To settle which share of Al replaced by Ga yields an entropy at 298 K of 9.90 J/(K·mol of atoms) for AlN (wurtzite), within 0.30 J/(K·mol of atoms), a series of r2SCAN calculations was run in VASP 6.6.1. Runs are available at 0, 25, 50, 75 and 100 % and at no other settings.

The search begins at 75 %, where the result is 14.48 J/(K·mol of atoms).
The result lies above the target. To find out which way to go, a second run is made at 50 %, and it gives 12.92 J/(K·mol of atoms).
A linear estimate from the last two runs points to roughly 2 %, so the next run uses the nearest available setting, 0 %, and yields 9.79 J/(K·mol of atoms).
The result sits close enough to the target to count as a hit, and the search finishes after three runs.